We want the biaxial strain in the (001) plane at which Mn3Ga4Ni9 (P4/mmm) has a density of 8.367 g/cm³, within 0.007 g/cm³. The calculations for this are done with PBE in VASP 6.6.1. We can only run the calculations at the following settings: -1.6, -0.8, 0, +0.8 and +1.6 %. Values in between are not available.

The first run, at -1.6 %, gives 8.450 g/cm³. The current result is too high. We can use what we know, namely that stretching a crystal usually lowers its density, to pick -0.8 % as the next setting. It gives 8.407 g/cm³. Following a straight line through the last two runs, the target should be at about -0.06 %. So we try 0 %, the nearest available setting, and get 8.368 g/cm³. That is close enough to the target of 8.367 g/cm³, so the search stops here after three runs.